Goal: an estimated Vickers hardness of 6.4 GPa ± 0.1 GPa for AlGa2P3 (Cc), by varying the share of P replaced by As. Calculations: MACE-MPA-0, MACE 0.3.16. The available settings are 16.7, 50, 83.3 and 100 %, and no others.

Start at 83.3 %, which gives 5.3 GPa.

Too low, and one run shows no direction, so a second run follows at 16.7 %: 6.3 GPa. This lies within the tolerance. Done after two runs.